Which of 11 crystals that contain indium has a bulk modulus of 120.2 GPa, within 3.0 GPa? The bulk modulus is calculated one candidate at a time with PET-OMAD-S in UPET 0.3.1.

The table below lists the volume per atom of each candidate from earlier calculations.

```
candidate         structure  volume per atom (Å³)
TiInAu         half-Heusler                  20.3
AlGaIn2Sb2As2            Cm                  28.4
In6BiSb5              P-4m2                  35.1
Al3InAs4              P-43m                  24.1
Al2In2SbAs3            Fmm2                  26.9
AlInBi2                R-3m                  27.7
GaIn3As4              P-4m2                  26.8
Al2In6AsP7             P3m1                  24.4
In2SbAs                Pmm2                  31.3
Na2InAgP2             P-4m2                  21.0
Ba2TaInO6            P4/mmm                  14.3
```

Among crystals that contain indium, earlier results link a larger volume per atom to a lower bulk modulus in most cases. We use this to choose. We start with AlInBi2, which gives 47.4 GPa. The value is below the target, so we pick a smaller volume per atom. Ba2TaInO6 has 14.3 Å³ and gives 144.8 GPa. Too high. Next is Na2InAgP2, whose volume per atom is larger at 21.0 Å³. The result is 42.8 GPa. The result falls short of the target. We move to TiInAu, with a smaller volume per atom of 20.3 Å³, and get 120.5 GPa. This crystal matches the target. No further candidates are needed.